Which of these 11 crystals of space group Cm has a Young's modulus of 46.3 GPa, within 6.0 GPa? The Young's modulus is calculated for one candidate at a time with SevenNet-l3i5 in SevenNet 0.13.0. For reference, the table below gives the volume per atom of the candidates, taken from earlier calculations.

<table>
<tr><th>candidate</th><th>volume per atom (Å³)</th></tr>
<tr><td>MgZn2Cd3O6</td><td>14.52</td></tr>
<tr><td>La4SeS3O4</td><td>19.99</td></tr>
<tr><td>Al5GaPN5</td><td>12.04</td></tr>
<tr><td>MnCdTeSe</td><td>30.61</td></tr>
<tr><td>MgZn3Cd2O6</td><td>13.82</td></tr>
<tr><td>TaNb2CO2</td><td>11.02</td></tr>
<tr><td>MgZnSi2GeO8</td><td>11.09</td></tr>
<tr><td>AlGaIn6N8</td><td>14.73</td></tr>
<tr><td>Al3Co2Ag2</td><td>15.11</td></tr>
<tr><td>Hf6Co3NiSi6</td><td>15.23</td></tr>
<tr><td>Si7Ge2Sn2C</td><td>21.03</td></tr>
</table>

Among crystals of space group Cm, a larger volume per atom has mostly gone with a lower Young's modulus in earlier results. That guides the choice here. The search opens with Hf6Co3NiSi6, whose Young's modulus is 181.7 GPa. The result is too high. We move to MnCdTeSe, whose volume per atom is larger at 30.61 Å³, and get 31.7 GPa. The last result sits below the target. Next comes Si7Ge2Sn2C, with its smaller volume per atom of 21.03 Å³, and it gives 66.7 GPa. The window for the volume per atom is 21.03 Å³ to 30.61 Å³, based on the results so far and the rule guiding the search. Checked against the untried candidates, it comes up empty. The nearest value we found was 31.7 GPa, for MnCdTeSe. The search ends without a match.